For NbSi2 (P6_422), the biaxial strain in the (0001) plane that brings the volume per atom to 14.2 Å³ within 0.1 Å³ was sought through calculations with r2SCAN in GPAW. The settings available for the runs are limited to -3.6, -2.4, -1.2 and 0 %.

The search was begun at 0 %, where 14.6 Å³ was obtained. Because stretching a crystal usually gives it more volume, a value that is too high indicates on which side the next setting should lie. Accordingly, -1.2 % was tried, with a result of 14.3 Å³. This lies within the tolerance, and the search was ended after two runs.